**Dependence of the mean nearest-neighbour distance of AlIr (CsCl type) on pressure**

At which pressure does AlIr (CsCl type) reach a mean nearest-neighbour distance of 2.604 Å, within 0.001 Å? This is determined by calculations with PBE in VASP. Calculations are available only at 0, 2, 4, 6 and 8 GPa.

The first run, at 4 GPa, gives 2.597 Å. 0 GPa is chosen next. The value so far is too low, and pressure usually brings the atoms closer together. The run with 0 GPa gives 2.612 Å. A linear estimate based on the last two runs gives 2.1 GPa. The closest available setting is 2 GPa. It yields 2.604 Å. This value meets the target within the tolerance, and the search is finished after three runs.